The task is to find the share of Mg replaced by Ca at which Mg2Si (antifluorite) has a transverse speed of sound of 4.8 km/s, to within 0.1 km/s. I use PBE in VASP for the runs. Only the following settings can be used for a run: 0, 12.5, 50 and 100 %.

The first run, at 50 %, gives 3.8 km/s.

Too low so far. I need a second point to see the direction, and the run at 0 % gives 4.8 km/s.

With that, the target is met and no further runs are needed.